**Which of the films with (010) faces has the band gap we want**

Out of 11 films with (010) faces, we look for one with a band gap of 0.34 eV, within 0.06 eV, and compute the band gap one candidate at a time with r2SCAN in VASP 6.6.1. Here is the mean nearest-neighbour distance for each candidate, taken from earlier calculations.

<table>
<tr><th>candidate</th><th>crystal structure</th><th>film</th><th>mean nearest-neighbour distance (Å)</th></tr>
<tr><td>TiMo(010)</td><td>Cmmm</td><td>9.3 Å</td><td>2.667</td></tr>
<tr><td>Zn2CdHg3Te6(010)</td><td>Cm</td><td>13.4 Å</td><td>2.696</td></tr>
<tr><td>In2Pd(010)</td><td>I4/mmm</td><td>3.7 Å</td><td>2.741</td></tr>
<tr><td>Si2GeN4(010)</td><td>P2_1/m</td><td>4.4 Å</td><td>1.691</td></tr>
<tr><td>HfTiS4(010)</td><td>Cmmm</td><td>16.8 Å</td><td>2.379</td></tr>
<tr><td>SnSiO4(010)</td><td>P2_12_12</td><td>7.4 Å</td><td>1.743</td></tr>
<tr><td>TiGeO4(010)</td><td>Cmmm</td><td>9.8 Å</td><td>1.881</td></tr>
<tr><td>W3MoSi8(010)</td><td>Cmmm</td><td>7.8 Å</td><td>2.523</td></tr>
<tr><td>WMo2(010)</td><td>Fmmm</td><td>4.4 Å</td><td>2.574</td></tr>
<tr><td>B4PN3(010)</td><td>Cm</td><td>6.8 Å</td><td>1.574</td></tr>
<tr><td>IrWO4(010)</td><td>Cmmm</td><td>13.4 Å</td><td>1.961</td></tr>
</table>

Here the mean nearest-neighbour distance helps us. For films with (010) faces, earlier results show that a larger mean nearest-neighbour distance mostly means a smaller band gap, so we pick candidates accordingly.

1. We try TiGeO4(010) first and find 1.17 eV.
2. Too high. We move to a larger mean nearest-neighbour distance and take HfTiS4(010), whose mean nearest-neighbour distance is 2.379 Å. It gives 0.37 eV.

That matches what we want, so this crystal is our answer.